Finding the strain along [0001] under uniaxial stress that gives LaNiSnH2 (P6_3/mmc) the wanted uniaxial stress

We look for the strain along [0001] under uniaxial stress at which LaNiSnH2 (P6_3/mmc) has a uniaxial stress of -2.856 GPa, within 0.300 GPa, and run PBE calculations in the unnamed plane-wave code to find it. We can run the calculations only at -3, -1.5, +1.5 and +3 %.

We start at -1.5 % and get -1.409 GPa. With the value too high, we turn to -3 %, because more stretching needs more tensile stress. This run gives -2.961 GPa. That is within the tolerance, so no further runs are needed. To hit -2.856 GPa exactly, interpolation between the runs points to about -2.90 %.